The aim is to find the biaxial strain in the (0001) plane at which Ga4Ni3Pt (R3) has a volume per atom of 13.47 Å³, within 0.01 Å³. The volume per atom is calculated with PBE in Quantum ESPRESSO. The available settings are restricted to 0, +0.5, +1 and +1.5 %.

A first calculation at +1 % gives 13.60 Å³. With the result too high, the search turns to the side indicated by physics: stretching a crystal usually gives it more volume. Accordingly, +0.5 % is run next and returns 13.53 Å³.

By a linear estimate through the last two points, the target lies at about +0.07 %. The next run uses 0 % and yields 13.47 Å³. That lies within the tolerance, so no further run is needed. Total: three runs.